Calculations with PET-OMat-S in UPET are used to find a suitable pressure for In3Ag2Au3Pd4 (P-3m1). The target is a change in volume per atom of −4.6 %. The tolerance is 0.3 %. The available settings are limited to 3, 6, 9 and 12 GPa.

The search starts at 3 GPa. The result is −2.4 %. With 6 GPa, the second run gives −4.5 %. It is chosen because the first run, made at the end of the range, gave a value that is too high. Only one side of the range was left to search. This meets the tolerance. The workflow ends the search.